To find which of 15 crystals that contain aluminium reaches a density of 2.978 g/cm³ (within 0.200 g/cm³), I calculated candidates one after the other using PBEsol in the unnamed code.

The table gives the mean atomic mass, known beforehand, for each candidate.

\begin{tabular}{lrr}
\hline
candidate & structure & mean atomic mass (u) \\
\hline
AlGa2Sb3 & C222\_1 & 88.62 \\
Sc2AlInO6 & P-6m2 & 32.77 \\
Al2In2SbAsP2 & Pmm2 & 67.78 \\
TiAlAg & I4mm & 60.91 \\
Al3GaS4 & I-42m & 34.86 \\
Ti3Al2Mo & P-3m1 & 48.92 \\
Al6PN5 & P31m & 21.91 \\
TiAlPt2 & P4/mmm & 116.25 \\
Ga3AlN4 & R-3m & 36.52 \\
Al2Ga4SbP2N3 & Pm & 46.55 \\
AlCo3Ni4 & P2/m & 54.82 \\
Sc3Al2InN6 & C2/m & 32.31 \\
Al2Ga2SbN3 & Amm2 & 44.65 \\
Ti6AlInC2 & P4/mmm & 45.30 \\
AlGa3In2Sb6 & P31m & 99.70 \\
\hline
\end{tabular}

To choose, I relied on what earlier results show for crystals that contain aluminium: where the mean atomic mass is higher, the density is mostly higher too. Starting with AlCo3Ni4, I got a density of 8.536 g/cm³. Too high, so I picked Al6PN5, whose mean atomic mass of 21.91 u is lower. Its result was 3.103 g/cm³. Since this is within the tolerance, this crystal is the answer, found after two runs.